Selecting from crystals that contain calcium by band gap

The workflow calculates the band gap of 9 crystals that contain calcium, one at a time. It stops when a result lies within 0.100 eV of 1.459 eV. The calculations use LDA in Quantum ESPRESSO. The calculations start from structures that had already been relaxed with PBEsol.

The search uses the known mean atomic mass of each candidate, given below.

| candidate | structure | mean atomic mass (u) |
|---|---|---|
| Ca6AsP2I3 | C2/m | 63.2 |
| CaAlInO4 | R3m | 35.1 |
| CaHf2SnO6 | P4/mmm | 61.2 |
| Ba2Ca2HgPd3O8 | P4/mmm | 62.7 |
| Ca2PI | R-3m | 59.5 |
| CaGe2 | P6/mmm | 61.8 |
| CaGe2 | P6_3mc | 61.8 |
| BaCaSb4O12 | P-31m | 47.6 |
| Na2CaV4O12 | P4/nbm | 25.4 |

In earlier results for crystals that contain calcium, the mean atomic mass and the band gap mostly move in opposite directions. Candidates with a higher mean atomic mass are therefore expected to have a smaller band gap. This guides the choice. Candidate one is Ba2Ca2HgPd3O8. It yields 0.000 eV. This result is too low. The next candidate therefore has a lower mean atomic mass. It is BaCaSb4O12, with a mean atomic mass of 47.6 u. Its result is 2.833 eV. The result lies above the target. The search moves to a higher mean atomic mass. The next candidate is CaGe2 (P6/mmm), with 61.8 u. It yields 0.000 eV. Since the value is too low, the next crystal needs a lower mean atomic mass. Ca2PI has a mean atomic mass of 59.5 u. Its calculated value is 1.447 eV. Its result matches the target of 1.459 eV within the tolerance. This crystal is the one sought.